The question addressed was which of 8 crystals that contain rubidium attains a band gap of 4.4 eV, within 0.1 eV. The band gap was calculated successively for single candidates, using r2SCAN+rVV10 with the unnamed code.

From earlier calculations, the following values of volume per atom are available for the candidates.

| candidate | structure | volume per atom (Å³) |
|---|---|---|
| RbKAl2Cl8 | Cmmm | 25.84 |
| RbKAl2F8 | Cmmm | 13.08 |
| Rb3Mo2Cl9 | P6_3/mmc | 26.42 |
| RbKNb2O6 | P4/mmm | 12.89 |
| RbKAl2H8 | Cmmm | 11.84 |
| Rb2NiTe2 | Immm | 33.08 |
| RbKAl2Br8 | Cmmm | 31.76 |
| RbPb2AsBr2 | P-6m2 | 32.89 |

Since, for crystals that contain rubidium, a larger volume per atom has mostly been accompanied by a smaller band gap in earlier results, candidates are chosen with this in view. The first candidate was Rb3Mo2Cl9, for which a band gap of 1.4 eV was obtained. A result below the target was obtained, so RbKAl2F8 was selected, having a smaller volume per atom of 13.08 Å³. The calculation gave 8.2 eV. The value exceeds the target. Accordingly, RbKAl2Cl8, whose volume per atom is larger at 25.84 Å³, was calculated next and yielded 4.4 eV. This crystal meets the tolerance and is recorded as the result of the search, which required three runs.